Task: find which of 11 crystals of space group P3m1 has an elastic constant C12 of 121 GPa within 2 GPa, calculating the elastic constant C12 with GFN1-xTB in tblite for one candidate at a time. The table lists the mean nearest-neighbour distance of every candidate, as known from earlier calculations.

| candidate | mean nearest-neighbour distance (Å) |
|---|---|
| AlInP2 | 2.4371 |
| GaIn2AsP2 | 2.5040 |
| AlGa4InAs6 | 2.4689 |
| Ge5PbC2 | 2.1880 |
| Al2InAsP4 | 2.4160 |
| NbMo3Se4S4 | 2.4973 |
| Ga3InAsN3 | 2.1109 |
| Al3Ga3SbP5 | 2.4182 |
| NbSi5C6 | 1.9381 |
| Al5InP6 | 2.4130 |
| Ge15Pb | 2.5210 |

Guide: for crystals of space group P3m1, earlier results show a lower elastic constant C12 mostly where the mean nearest-neighbour distance is larger.

AlInP2 comes first and yields 51 GPa. The result is too low. NbSi5C6, with the smaller mean nearest-neighbour distance of 1.9381 Å, follows and gives 120 GPa. This is the crystal sought. The search took two runs.